### Finding the biaxial strain in the (010) plane that gives Nb8C5N (Cmmm) the wanted mean nearest-neighbour distance

For Nb8C5N (Cmmm), I'm looking for the biaxial strain in the (010) plane that gives a mean nearest-neighbour distance of 2.1411 Å ± 0.0007 Å, using LDA in Quantum ESPRESSO. The settings we could run are -1.5, -1, -0.5 and 0 %. Nothing in between was computed.

The first calculation, at -0.5 %, gives 2.1373 Å. Stretching a crystal usually moves its atoms apart. Given that the value is too low, 0 % is the sensible next setting, and it gives 2.1410 Å. This one is inside the tolerance, and the search ends with two runs.